Which of these 11 films with (010) faces has an ionisation energy of 5.7 eV, within 0.1 eV? We find out by calculating ionisation energy for one candidate after another with PBEsol in GPAW.

Here is the band gap of each candidate, from earlier calculations:

```
candidate         crystal structure                     film  band gap (eV)
BaCSNCl(010)                 P2_1/m                    9.1 Å           3.95
K4SeC4S3N4(010)                   –  13 Å, Se at the surface           3.95
Bi3SbTe4Se2(010)                 Cm                    6.4 Å           0.34
Ge4SnTe5(010)                    Cm                    8.4 Å           0.47
GeSe2(010)                     Fdd2                    9.8 Å           1.06
SiSn(010)                      Amm2         12.7 Å, H-capped           0.85
Ag2Se(010)                     Cmcm                   15.5 Å           0.59
Y2Sc3N5(010)                   Immm                    4.7 Å           0.42
Ge2SeS(010)                      Cm                    3.8 Å           0.98
PdSeS(010)                   Pca2_1                    5.9 Å           0.83
Na3AlGeSe(010)                 Ima2                    6.9 Å           0.59
```

Here's a helpful pattern: among films with (010) faces, the band gap and the ionisation energy tend to rise together. A larger band gap mostly means a higher ionisation energy.

We begin with SiSn(010) and get an ionisation energy of 4.5 eV.

Since the result is below the target, we pick GeSe2(010) with its larger band gap of 1.06 eV. That gives 5.7 eV.

That matches the target of 5.7 eV within the tolerance, so this crystal is the one we wanted.